We searched for the pressure that brought the lattice parameter c of Re3B (Cmcm) to 7.2127 Å, within 0.0050 Å, using PET-OMAD-S calculations performed with UPET. The grid of settings comprised 0, 4, 8 and 12 GPa only.

The first run, at 0 GPa, gave 7.2562 Å. The value obtained so far was too high. Since pressure usually shortens the lattice parameters, the next run used 4 GPa, which gave 7.2295 Å. A linear estimate from the last two runs placed the target near 6.5 GPa, so the next run was made at 8 GPa, the closest available setting. It gave 7.2034 Å. No available setting reproduced the target of 7.2127 Å within the tolerance. It lay between the results for the neighbouring settings 4 GPa and 8 GPa. The better of these was 8 GPa, with 7.2034 Å, and a straight line through both results crossed the target at approximately 6.6 GPa.